### Selecting a crystal from crystals that contain silicon by its shear modulus

The task is to find, among 13 crystals that contain silicon, one with a shear modulus of 197.13 GPa to within 7.00 GPa. I run WC in SIESTA 5.4.2 for one candidate after another.

The table gives the volume per atom of each candidate, taken from earlier calculations.

| candidate | structure | volume per atom (Å³) |
|---|---|---|
| ZnCu2SiS4 | I-4 | 17.696 |
| SiGe3 | P-4m2 | 22.571 |
| NbWSi | P-62m | 15.320 |
| Cu2HgSiSe4 | I-42m | 22.271 |
| SiGe | zinc blende | 21.767 |
| FeSi | CsCl type | 10.312 |
| Si3As4 | P-43m | 21.684 |
| WSi2 | I4/mmm | 13.485 |
| SiC7 | P-43m | 6.951 |
| NbSi2 | I4/mmm | 14.589 |
| Mg2Si | antifluorite | 21.531 |
| SrSi2 | CdI2 type | 23.093 |
| MgSiAs2 | I-42d | 23.804 |

The choice follows what earlier results show for crystals that contain silicon, namely that the shear modulus tends to fall as the volume per atom rises. The first candidate is SrSi2, with a shear modulus of 34.71 GPa. Since this falls short, the next candidate should have a smaller volume per atom. I choose WSi2, at 13.485 Å³, and get 196.37 GPa. The result lies within the tolerance, so this crystal is the one sought.